## Adjusting strain along [110] under uniaxial stress to reach a target minimum direct gap for CdPbF4 (P4/mmm)

The task is to find the strain along [110] under uniaxial stress at which CdPbF4 (P4/mmm) has a minimum direct gap of 3.57 eV, to within 0.01 eV. I use PBE in GPAW for the runs. Calculations can be run at -1.5, 0, +1.5 and +3 %, but not at values in between or beyond these.

The run at 0 % comes first and gives 3.54 eV. That is too low, and one run does not tell me which way to go, so I make a second run at -1.5 %. It gives 3.57 eV. This result is close enough to the target of 3.57 eV, and I end the search after two runs.